Which of 12 crystals that contain calcium has a volume per atom of 10.406 Å³, within 1.000 Å³? To answer this, the volume per atom is computed with MACE-MPA-0, using MACE 0.3.16, for one candidate at a time.

The table lists each candidate together with its mean atomic mass, which is already known.

| candidate | structure | mean atomic mass (u) |
|---|---|---|
| Ba3Ca2Bi3 | P-4m2 | 139.89 |
| Ca2SnPbO6 | Pmm2 | 50.21 |
| SrCaZr2O6 | Fm-3m | 40.61 |
| CaO2 | I4/mmm | 24.03 |
| CaMg2 | P6_3/mmc | 29.56 |
| CaLaTa2O6 | Fm-3m | 63.69 |
| Ca5ZnO6 | Amm2 | 30.15 |
| BaCaZrTiO6 | F-43m | 41.25 |
| CaTiAl2O6 | R32 | 23.79 |
| CaTe4S | Cmcm | 97.09 |
| CaTiO3 | I4/mcm | 27.19 |
| CaMgB8 | Pmn2_1 | 15.09 |

Earlier results for crystals that contain calcium show that those with a higher mean atomic mass mostly have a larger volume per atom. This guides the choice of candidates.

Starting with BaCaZrTiO6, the search obtains a volume per atom of 13.628 Å³.

This is too high, so the next candidate should have a lower mean atomic mass: CaMg2, with 29.56 u. It gives 28.375 Å³.

Contrary to the rule of thumb, CaMg2 gives a value further from the target. This shows that the mean atomic mass does not decide the outcome alone, and the search goes on. Because the last result is too high, the search moves to a crystal with a lower mean atomic mass, namely CaMgB8 (15.09 u). The result is 9.358 Å³.

A straight line fitted to the previous two results reaches the target at a mean atomic mass of about 15.89 u. Of those not yet calculated, CaTiAl2O6 (23.79 u) comes nearest and yields 9.916 Å³.

That result is within the tolerance, so this is the crystal that was sought.